Task: among 8 crystals of space group P6/mmm, find one whose elastic constant C33 is 203 GPa, within 10 GPa. The elastic constant C33 comes from PBEsol calculations in SIESTA, done one at a time.

Previous calculations provide the formation energy for all candidates:

| candidate | formation energy (eV/atom) |
|---|---|
| TaB2 | -0.773 |
| YH2Cl | -1.276 |
| LiZnC12 | 0.205 |
| ScH2Cl | -1.179 |
| Pb2Bi | 0.077 |
| CdCu5 | 0.102 |
| LuH2Cl | -1.218 |
| LiHgC12 | 0.138 |

For crystals of space group P6/mmm, earlier results show that the elastic constant C33 is mostly lower where the formation energy is higher. This helps in choosing which candidate to try.

1. For a start, TaB2 is taken. Its elastic constant C33 is 491 GPa.
2. The value lies above the target, so the next candidate needs a higher formation energy. LiZnC12, with 0.205 eV/atom, gives 27 GPa.
3. The value lies below the target, so the next candidate needs a lower formation energy. Pb2Bi, with 0.077 eV/atom, gives 82 GPa.

Given the rule of the search and the results of three runs, the wanted formation energy should be between -0.773 eV/atom and 0.077 eV/atom. No candidate that has not yet been tried has a value in that span, so the search ends without a match. The best result was 82 GPa, for Pb2Bi.